**Share of F replaced by Cl required for a specified mean nearest-neighbour distance in SrF2 (fluorite)**

For SrF2 (fluorite), the share of F replaced by Cl is varied until the mean nearest-neighbour distance equals 2.677 Å within 0.020 Å. Each run is a PBEsol calculation in VASP. Only the settings 0, 25, 50, 87.5 and 100 % can be run.

Starting at 87.5 %, the calculation gives 2.910 Å. The result is above the target. A second run at 25 % is needed to see which way to go, and it gives 2.668 Å. This is within tolerance of the target, and the search ends.